At what strain along [100] under uniaxial stress does the density of Ti3Co2NiSi3 (Amm2) reach 5.740 g/cm³, within 0.005 g/cm³? This is determined by calculations with PET-OMat-S in UPET 0.3.1. Calculations are possible at -3, -1.5, 0, +1.5 and +3 % and at no other settings.

The initial run at 0 % gives a value of 5.721 g/cm³. It is known that stretching a crystal usually lowers its density. With the current value too low, this points to -3 % as the next setting, which gives 5.764 g/cm³. A straight line through the last two runs reaches the target at about -1.3 %. The nearest setting available is -1.5 %, which gives 5.743 g/cm³. The target is reached at -1.5 %, where the value is 5.743 g/cm³.